The aim here is to find the biaxial strain in the (100) plane at which the in-plane stress of ZrTi3O8 (P2/m) reaches 8.420 GPa, within 0.900 GPa. The calculations use PET-OMAD-S in UPET 0.3.1. Only the settings -3, -1.5, +1.5 and +3 % were available for the calculations.

We start at −3 %, which gives −9.056 GPa.

The value so far is too low. Since more stretching needs more tensile stress, the next setting should lie on the side that corrects this, so we try −1.5 %, which gives −4.636 GPa.

A linear estimate from the last two runs puts the target near +2.9 %, so we run at +3 %, the closest setting available, and get 8.844 GPa.

Since the result now agrees with the target within the tolerance, no further runs are needed.

All of the runs described above are gathered in the table that follows, in the order they were made.

```
strain (%)  in-plane stress (GPa)
−3                         −9.056
−1.5                       −4.636
3                           8.844
```